Searching films that contain silver for a wanted ionisation energy

This search covers 13 films that contain silver. The target is an ionisation energy of 5.2 eV, within 0.1 eV. We run HSE06 in the unnamed code for one candidate at a time. Earlier calculations give the band gap of each candidate. The table lists them.

```
candidate	crystal structure	film	band gap (eV)
InAg2BS4(100)	I-4	13.9 Å	2.31
Ag2SnSeS2(100)	Cmc2_1	6.1 Å	2.66
Al2CuAgTe4(100)	I-42m	15.2 Å	1.29
AgSbS(100)	Pnma	12.3 Å	0.97
Mg2AlAgS4(100)	I-42m	5.7 Å	2.56
AlAgHg2S4(100)	I-42m	11.5 Å	2.25
MgAg2GeTe4(100)	I-42m	12.7 Å	0.96
InCdAgSe3(010)	Cm	4.3 Å	2.36
SrAgBiSe3(010)	P2_1/m	6.3 Å	1.55
Ag3AsS4(100)	Pmn2_1	3.9 Å	2.67
Ag3PSe4(100)	Pmn2_1	7.8 Å	2.45
Ag2GeTeS2(100)	Imm2	4.1 Å	2.39
Ag2SO3(001)	P2_1/c	9.4 Å	3.79
```

We use a trend from earlier results. In films that contain silver, a larger band gap usually comes with a higher ionisation energy.

Candidate 1 is Ag2GeTeS2(100). We get an ionisation energy of 5.9 eV. This is too high. So we pick a crystal with a smaller band gap: SrAgBiSe3(010), with 1.55 eV. It gives 5.2 eV. This value is close enough to 5.2 eV. We have found our crystal.